The problem is to find which of 10 crystals that contain oxygen has a density of 10.53 g/cm³, within 0.10 g/cm³. The density is calculated with MACE-MPA-0+D3(BJ) in MACE, for one candidate at a time.

Each candidate's mean atomic mass is known already, and the table below lists it.

| candidate | structure | mean atomic mass (u) |
|---|---|---|
| HfO2 | Pca2_1 | 70 |
| HfTi2GeO8 | Imm2 | 40 |
| NbBiO4 | Cmmm | 61 |
| Sc4Al2GaInO12 | R3 | 31 |
| PbTiO3 | cubic perovskite | 61 |
| BaNa2MgPNO8 | P3 | 27 |
| ZrAl2PbO6 | P4/mmm | 45 |
| Sr3CaNb2O9 | P-3m1 | 42 |
| TaAlO4 | Cmmm | 45 |
| ZrTeO4 | Cmmm | 47 |

Since earlier results for crystals that contain oxygen show that a higher mean atomic mass mostly accompanies a higher density, we let the mean atomic mass guide the choice. The first calculation, for TaAlO4, yields a density of 7.21 g/cm³. As the result is too low, we proceed to HfO2, whose mean atomic mass of 70 u is higher. The calculation gives 10.53 g/cm³. The result matches the target of 10.53 g/cm³ within the tolerance, so this is the crystal we were looking for.